### Screening of crystals that contain carbon by bulk modulus

Among 12 crystals that contain carbon, a crystal with a bulk modulus within 7 GPa of 182 GPa is sought. Each candidate is calculated in turn with PET-OMAD-S, using UPET. Values of the formation energy for all candidates were available from earlier calculations and are collected below.

| candidate | structure | formation energy (eV/atom) |
|---|---|---|
| TiWC | P3m1 | -0.5405 |
| HfTaC2 | P4/mmm | -0.8893 |
| TaNb2C3 | P-6m2 | -0.2554 |
| HfTa2C3 | P2_1/m | -0.8434 |
| SrScB4C4 | P4/m | -0.3116 |
| ZrGeC2 | P3m1 | 0.2523 |
| Cd3Pb3B2C2 | P-6m2 | 1.1897 |
| AlCN2 | P6_3/mmc | -0.2583 |
| Si4Ge3C | P-43m | 0.1638 |
| Ta6AlGeC4 | P-6m2 | -0.6093 |
| NbVC2 | C2/m | -0.5306 |
| Ta4VC5 | R-3m | -0.6407 |

For crystals that contain carbon, earlier results indicate that the bulk modulus is mostly lower where the formation energy is higher. The choice of candidates follows this.

Starting with Cd3Pb3B2C2, the result is 71 GPa.

The result falls short of the target. The next candidate therefore has a lower formation energy: Si4Ge3C (0.1638 eV/atom), which gives 99 GPa.

Being below the target, this calls for a lower formation energy. NbVC2, at -0.5306 eV/atom, gives 282 GPa.

A straight line through the last two results puts the target at a formation energy of about -0.1511 eV/atom. Of the remaining candidates, TaNb2C3 comes nearest (-0.2554 eV/atom) and gives 264 GPa.

For the target of 182 GPa, the computed values and the search rule place the required formation energy between -0.2554 eV/atom and 0.1638 eV/atom. No remaining candidate has formation energy in this range, so the search was stopped after four runs. The nearest value obtained was 264 GPa, for TaNb2C3.